### Finding the share of As replaced by N that gives GaAs (zinc blende) a chosen volume per atom

I wanted to know at which share of As replaced by N the volume per atom of GaAs (zinc blende) reaches 14.1 Å³, within 0.6 Å³. I answered this with calculations using PET-OMAD-S in UPET. Only the settings 0, 25, 50, 75 and 100 % are open to calculation here.

My first run was at 50 %, and the result is 16.4 Å³. That is too high, and one run does not show which way to go, so I made a second run at 100 %. It gives 11.4 Å³.

A straight line through the two latest runs points to about 73 %. The nearest available setting is 75 %, where I obtained 13.8 Å³. That is close enough to 14.1 Å³. The search ends at 75 %, with 13.8 Å³.